Question: at what biaxial strain in the (0001) plane is the mean nearest-neighbour distance of TiZnBi2 (P3m1) equal to 2.7827 Å, within 0.0010 Å? Method: PBE calculations with VASP 6.6.1. The choice is limited to -1.2, 0, +1.2 and +2.4 %, the only settings at which runs can be made.

A first run at 0 % gives 2.7905 Å. We are too high, and a single run says nothing about the direction. So we also run at -1.2 %, which gives 2.7990 Å. Draw a straight line through the last two results: it hits the target near +1.1 %. The nearest setting we can use is +1.2 %, and it gives 2.7821 Å. This is within the tolerance, so the search stops here.

The following table summarises each run in the order of calculation.

```
strain (%),mean nearest-neighbour distance (Å)
0,2.7905
-1.2,2.7990
1.2,2.7821
```